Selection from crystals of space group C2/m by formation energy

Which of 15 crystals of space group C2/m has a formation energy of −0.44 eV/atom, within 0.09 eV/atom? The formation energy is calculated for one candidate at a time with LDA in CP2K. The table lists the mean nearest-neighbour distance of every candidate, taken from earlier calculations.

```
candidate     mean nearest-neighbour distance (Å)
Ge6Te2Se3S                                 2.7470
MnAsTe3                                    2.6105
Bi2Sb2Te3Se3                               2.8858
Ge4Te3Se                                   2.8560
Na3ScIn2S6                                 2.6421
GeSnBi4Te8                                 3.0274
SbAsTe2Se                                  2.8267
V2SeS                                      2.3397
Zr5TiN6                                    2.2063
YSc2AlN4                                   2.1731
MnBiSe2I                                   2.6857
Sc2AlN3                                    2.1152
Bi4NClO4                                   2.3021
Pb5Te4S                                    3.0934
CaZnO2                                     2.0638
```

For crystals of space group C2/m, previous results link a larger mean nearest-neighbour distance to a higher formation energy in most cases, which informs the next choice.

Run 1 is Sc2AlN3. Its formation energy is −2.08 eV/atom.

To bring the value up, Ge6Te2Se3S is taken next, with a larger mean nearest-neighbour distance of 2.7470 Å. It gives −0.15 eV/atom.

A straight line through the last two results puts the target at a mean nearest-neighbour distance of about 2.6521 Å. Of the remaining candidates, Na3ScIn2S6 comes nearest, with 2.6421 Å. It gives −1.31 eV/atom.

Joining the last two results by a straight line, the target corresponds to a mean nearest-neighbour distance near 2.7208 Å. Next is MnBiSe2I, at 2.6857 Å, giving −0.45 eV/atom.

This is the crystal sought, and the search ends.